Goal: find the share of S replaced by Se at which HfS2 (single layer) has a mean nearest-neighbour distance of 2.6233 Å within 0.0070 Å, using PBE calculations in VASP 6.6.1. Runs are possible only at 0, 16.7, 83.3 and 100 %.

First run: 0 %, giving 2.5517 Å. Too low: that was the outcome of the first run, made at the end of the available range. With the search now confined to one side, 16.7 % is tried next and gives 2.5648 Å. Still short of the target, so the search continues to 83.3 %: 2.6228 Å. This falls within the tolerance, so the search for 2.6233 Å ends with three runs.